Finding the strain along [001] under uniaxial stress that sets the density of WMoTeSe3 (Cm)

Which strain along [001] under uniaxial stress gives WMoTeSe3 (Cm) a density of 8.027 g/cm³, within 0.007 g/cm³? Runs with r2SCAN+rVV10 in the unnamed plane-wave code are used to find it. Runs are available only at -1, 0, +1 and +2 %.

The search starts at +1 %. The result is 8.070 g/cm³.

The last result was too high. The next setting was chosen on the side indicated by a known effect. That effect is that stretching a crystal usually lowers its density. With +2 %, the value is 8.024 g/cm³.

The search finished after two runs. The last result is within the tolerance.

Between the runs, interpolation gives about +1.93 % for exactly 8.027 g/cm³.